Which of 10 crystals of space group P6_3mc has an effective hole mass of 0.40 mₑ, within 0.06 mₑ? We calculate the effective hole mass one candidate at a time with PBE in CP2K. The table below gives the minimum direct gap of each candidate, taken from earlier calculations.

<table>
<tr><th>candidate</th><th>minimum direct gap (eV)</th></tr>
<tr><td>LiCSN</td><td>4.591</td></tr>
<tr><td>ZnS</td><td>1.986</td></tr>
<tr><td>Ga2InN3</td><td>0.472</td></tr>
<tr><td>Al2InN3</td><td>1.211</td></tr>
<tr><td>Al2GaN3</td><td>3.074</td></tr>
<tr><td>Al2BN3</td><td>4.577</td></tr>
<tr><td>TaInC2</td><td>1.119</td></tr>
<tr><td>CdS</td><td>1.050</td></tr>
<tr><td>ScAl2N3</td><td>3.224</td></tr>
<tr><td>VInC2</td><td>0.671</td></tr>
</table>

Among crystals of space group P6_3mc, a larger minimum direct gap has mostly gone with a larger effective hole mass in earlier results, which helped direct the search.

The search starts with Ga2InN3, for which the effective hole mass is 0.23 mₑ. This is too low, so a crystal with a larger minimum direct gap comes next: CdS, whose minimum direct gap is 1.050 eV. It gives 0.30 mₑ. From the last two results, a linear estimate suggests a minimum direct gap of about 1.876 eV. Among the remaining crystals, ZnS (1.986 eV) lies nearest and gives 0.39 mₑ. This is the crystal that was sought, and the search ends here.